We sought the pressure at which the lattice parameter a of YScInN3 (C2/m) reaches 10.36 Å within 0.01 Å, using r2SCAN calculations in VASP. Calculations are available only at the following settings: 0, 4, 8, 12 and 16 GPa.

The first setting, 0 GPa, gives a value of 10.43 Å. It is known that pressure usually shortens the lattice parameters. As the value so far was too high, the search moved to 4 GPa, where the result was 10.36 Å. This lies within the tolerance of the target value, and the search therefore stops here.